## Screening crystals that contain sulfur for a target longitudinal speed of sound

Aim: among 13 crystals that contain sulfur, find one with a longitudinal speed of sound of 2.78 km/s, within 0.10 km/s. Candidates are calculated one by one with PET-MAD-S 1.6+D3(BJ) in UPET 0.3.1.

Listed below, the mean atomic mass of every candidate, known beforehand.

| candidate | mean atomic mass (u) |
|---|---|
| Mg5PbSe3S3 (Cm) | 55.15 |
| In4TeS3 (Pm) | 85.38 |
| ZnS (P6_222) | 48.72 |
| Cd6SeS5 (P3m1) | 76.14 |
| Zn2Cd3Se2S3 (R3m) | 72.21 |
| Zn2Cd2SeS3 (Pmm2) | 66.34 |
| Hg6Te4SeS (C222) | 152.08 |
| NbIrS (Pmn2_1) | 105.73 |
| La6Ag2SiGeS14 (P3) | 66.61 |
| AlInS3 (R32) | 47.60 |
| Al2Cu2TeSeS2 (P1) | 56.47 |
| Mg2Cd2SeS3 (Pmm2) | 56.07 |
| Zn3Be2SeS4 (R3m) | 42.14 |

Earlier results for crystals that contain sulfur show that a higher mean atomic mass mostly goes with a lower longitudinal speed of sound. This guides the choice of the next candidate. First run on Mg2Cd2SeS3: 4.62 km/s. The result is too high. The next candidate is NbIrS, with a higher mean atomic mass of 105.73 u. It gives 4.96 km/s. NbIrS does not follow the rule of thumb: its result is further from the target. Other factors besides the mean atomic mass play a part. A higher mean atomic mass should lower the result. Candidate Hg6Te4SeS (152.08 u) gives 2.76 km/s. That matches the target within tolerance. The search ends with this crystal.